YClO (P4/nmm): finding the biaxial strain in the (110) plane that gives the wanted electronic permittivity

For YClO (P4/nmm), which biaxial strain in the (110) plane gives an electronic permittivity of 4.203? A result within 0.008 counts. We find out with PBE in VASP. The calculations can be done at 0, +1.5, +3 and +4.5 %. No other settings are available.

The first try is at +3 %, and it gives 4.157. The result is too low. To see which way to go, we need a second run. At +1.5 % we get 4.209. This is close enough to the target of 4.203, and we stop after two runs. If we interpolate between the runs, the value hits exactly 4.203 at about +1.67 %.